The aim is to find the strain along [100] under uniaxial stress at which the uniaxial stress of ZrHfO4 (Pmmn) reaches 1.1 GPa, within 0.2 GPa. This is determined by calculations with SevenNet-0 in SevenNet 0.13.0. Results may be obtained at -1, -0.5, +0.5 and +1 %, but not at intermediate or other settings.

The search begins at +1 %, where the result is 1.9 GPa. At this stage the result was too high. It is known that more stretching needs more tensile stress. Accordingly, the search moved to +0.5 %, where the calculated value was 1.0 GPa. This satisfies the tolerance. In total the search comprised two runs. By interpolation between the calculated points, the setting for exactly 1.1 GPa is about +0.556 %.